At which pressure does the volume per atom of TaB2 (P6/mmm) equal 8.97 Å³, within 0.01 Å³? The question is answered by PBE calculations in GPAW. Results may be obtained at 0, 3, 6 and 9 GPa, but not at intermediate or other settings.

At 6 GPa, the first run yields 9.06 Å³.

At this stage the result was too high. It is known that pressure lowers the volume per atom. Accordingly, the search moved to 9 GPa, where the calculated value was 8.98 Å³.

As this is within the tolerance of the target value, no further runs were made. The search required two runs.